For NbMoN2 (P-6m2), the share of Nb replaced by Hf is to be found at which the lattice parameter c equals 5.6838 Å within 0.0050 Å. Runs are made with PBEsol in the unnamed code. Only the settings 0, 33.3, 66.7 and 100 % can be used for runs.

The initial run is carried out at 66.7 % and gives 5.7201 Å.

This is too high. Since one run does not show which direction to take, a second run is made at 33.3 %, giving 5.6867 Å. With this result inside the tolerance, the search is complete after two runs.